For CuAg5Sn2 (Pmm2), the strain along [010] under uniaxial stress is adjusted until the volume per atom comes to 18.76 Å³, within 0.01 Å³. The volume per atom is calculated with PW91 in SIESTA. Runs are available only at -1, -0.5, 0, +0.5 and +1 %.

Run one is at 0 % and gives 18.82 Å³. So far the result is too high. Because stretching a crystal usually gives it more volume, the search moved to -1 %. That run gave 18.76 Å³. This value lies close enough to the target of 18.76 Å³. The search is complete.